Objective: a Young's modulus of 58 GPa ± 10 GPa among 11 crystals that contain gallium. Method: PET-OMAD-S in UPET 0.3.1, one candidate per run.

For each candidate, the formation energy from earlier calculations is as follows.

```
candidate    structure  formation energy (eV/atom)
Ti3GaN4          Pm-3m                     -1.4277
GaPt6Bi         P4/mmm                     -0.2506
AlGaSbN           Pmm2                     -0.1840
GaAlSb2           C2/m                      0.0370
AlGa3In2Sb6       P31m                     -0.0918
Al2GaAsP2        I-4m2                     -0.4595
Sc2AlGaN4         P2/m                     -1.3883
Ga7SbAs5P          R3m                     -0.2776
Al2Ga3Sb4As        R3m                     -0.1434
Ga3In2N5           R3m                     -0.2986
SrGa3Pt           I4mm                     -0.6858
```

In earlier results for crystals that contain gallium, formation energies and Young's moduli mostly moved in opposite directions: a higher formation energy, a lower Young's modulus. This trend guides the selection here.

GaPt6Bi is calculated first and gives 124 GPa.

Too high. Moving to a higher formation energy, GaAlSb2 (0.0370 eV/atom) is calculated and yields 64 GPa.

This crystal meets the target, and no further candidates need to be checked.